### Setting the volume per atom of GeSe (rock salt) by means of the biaxial strain in the (100) plane

Calculations with CP2K 2026.2 at the optB88-vdW level were used to find the biaxial strain in the (100) plane for which the volume per atom of GeSe (rock salt) lies within 0.04 Å³ of 23.21 Å³. I could run the calculations only at the following settings: -0.8, 0, +0.8 and +1.6 %.

I began at 0 %, which gave 23.45 Å³.

It is known that stretching a crystal usually gives it more volume. Because the current value was too high, this pointed to -0.8 % as the next setting, and the run there gave 23.18 Å³. Since this value lies within the tolerance, no further runs were needed, and the search took two runs in total.